## Crystals that contain boron screened by effective electron mass

Out of 10 crystals that contain boron, one with an effective electron mass of 0.53 mₑ is sought, within 0.01 mₑ. Each candidate is calculated in turn with PBEsol in ABINIT 10.8.3.

Previous calculations provide the minimum direct gap for all candidates:

<table>
<tr><th>candidate</th><th>minimum direct gap (eV)</th></tr>
<tr><td>CaSnB2O6 (R-3)</td><td>4.21</td></tr>
<tr><td>AlBN2 (P3m1)</td><td>4.93</td></tr>
<tr><td>B3Sb2P (P3m1)</td><td>0.99</td></tr>
<tr><td>GaBN2 (P3m1)</td><td>3.32</td></tr>
<tr><td>AlB3P2N2 (P3m1)</td><td>0.69</td></tr>
<tr><td>RbMgBO3 (P6_3/mmc)</td><td>4.11</td></tr>
<tr><td>BPO4 (I-4)</td><td>7.59</td></tr>
<tr><td>BP (zinc blende)</td><td>3.37</td></tr>
<tr><td>Al2BP3 (P3m1)</td><td>1.20</td></tr>
<tr><td>LiMgBO3 (C2/c)</td><td>4.63</td></tr>
</table>

For crystals that contain boron, earlier results show that the effective electron mass is mostly larger where the minimum direct gap is larger. This helps in choosing which candidate to try.

For a start, BP is taken. Its effective electron mass is 0.31 mₑ. Since the value is too low, BPO4 is chosen next for its larger minimum direct gap, 7.59 eV. It gives 0.58 mₑ. Since the value is too high, LiMgBO3 is chosen next for its smaller minimum direct gap, 4.63 eV. It gives 0.53 mₑ. This is the crystal the search was aiming for.